Identifying a crystal with a specified density of states near the Fermi level among crystals of space group P-6m2 that contain carbon

Which of 8 crystals of space group P-6m2 that contain carbon has a density of states near the Fermi level of 0.09 states/eV per atom, within 0.01 states/eV per atom? Candidates are calculated one at a time with r2SCAN+rVV10 in VASP 6.6.1. The following table gives the volume per atom of every candidate. These values come from earlier calculations.

<table>
<tr><th>candidate</th><th>volume per atom (Å³)</th></tr>
<tr><td>SiPb2C</td><td>27.65</td></tr>
<tr><td>HfSiC2</td><td>13.00</td></tr>
<tr><td>TiSiC2</td><td>11.47</td></tr>
<tr><td>SiGe2C</td><td>20.54</td></tr>
<tr><td>BeAg2SiC2</td><td>12.73</td></tr>
<tr><td>GeSn2C</td><td>20.71</td></tr>
<tr><td>SiSn2C</td><td>25.13</td></tr>
<tr><td>BeAu2SiC2</td><td>13.41</td></tr>
</table>

For crystals of space group P-6m2 that contain carbon, earlier results indicate that the density of states near the Fermi level is mostly higher when the volume per atom is larger. This rule guided the next choice.

The search begins with SiGe2C, which gives 0.18 states/eV per atom.

Since the value is too high, the next candidate should have a smaller volume per atom. HfSiC2 (13.00 Å³) is chosen and gives 0.16 states/eV per atom.

The result is too high, so a crystal with a smaller volume per atom is chosen next: TiSiC2, with 11.47 Å³. It gives 0.09 states/eV per atom.

With this result the search is complete: this crystal is the one required.